There are 13 crystals of space group Pmmm to choose from. We want one with a volume per atom of 14.53 Å³, give or take 0.20 Å³. We calculate one candidate at a time with PBEsol in GPAW 26.7.0.

The table below gives the known mean atomic mass of every candidate.

```
candidate   mean atomic mass (u)
SrSiGePbO6                 49.15
HfTi5Si6                   48.86
HfTi7Si8                   46.14
Ta2Al12WMo                 60.34
ZnGaCu                     66.22
HfNb3Si4                   71.19
Ba2YCu3O7                  51.25
Ti2CN                      30.44
TiTaRe2                   150.31
Hf2SiGe                   114.42
ZrTi2WSi4                  60.39
Ta2AlIr                   145.28
Ti2SiGe                    49.11
```

Among crystals of space group Pmmm, a higher mean atomic mass mostly goes with a larger volume per atom. This is known from earlier results. It guided my choice.

The search begins with Ti2SiGe. Its volume per atom is 14.88 Å³. This is too high. So we pick a crystal with a lower mean atomic mass: HfTi7Si8, with 46.14 u. It gives 14.54 Å³. This is within the tolerance. So this crystal is the one, found after two runs.